Using LDA in VASP, I searched for the thickness of a film with (11-20) faces at which AlN (wurtzite) has an electron affinity of 3.665 eV, with a tolerance of 0.020 eV. Before these calculations, the structures were relaxed using a different method, PBE. The calculations were limited to the settings 4.7, 6.3, 7.8 and 9.4 Å. Any answer therefore refers to one of these values rather than to a point in between.

Starting at 9.4 Å gives a value of 3.188 eV. The first run used the setting at one end of the available range, and the value it gave was too low. This meant that only the settings on one side of it were left to try, so the next run used 7.8 Å, which gave 3.274 eV.

The value moved towards the target without reaching it, so 4.7 Å was tried next and gives 3.669 eV. This is within the tolerance, so the search ended here.